Calculations with LAK in VASP are used to find, among 14 crystals of space group Imm2, a crystal whose minimum direct gap equals 0.55 eV to within 0.10 eV. Only one candidate is calculated at a time. The structures used here were obtained from a previous relaxation with r2SCAN. The following table gives the known mean atomic mass of each candidate.

```
candidate	mean atomic mass (u)
Y2Sc2Ga2InN7	44.29
MgSc2HfO6	38.87
Sc2Al2Ga2InN7	35.44
NaNO2	17.25
AlGa2Sb2As	80.81
Ga5As4P	67.93
NaLaTi2O6	35.36
SrSn2PbSe6	100.61
In3SbAsP	95.35
Cd3Te2Se	111.90
Al4GaP5	33.25
Ba3In2Se3O3	84.23
Hf2Al3C2N3	50.40
Zn2CdSe2S	72.20
```

The choice of the next candidate was guided by earlier results for crystals of space group Imm2, according to which the minimum direct gap mostly falls as the mean atomic mass rises. The calculation for Ba3In2Se3O3, chosen as the first candidate, gives 0.95 eV. With the result above the target, In3SbAsP is selected next for its higher mean atomic mass of 95.35 u. This yields 0.46 eV. This is within the tolerance of the target, 0.55 eV, and this crystal is therefore identified as the one sought. The search ended after two runs.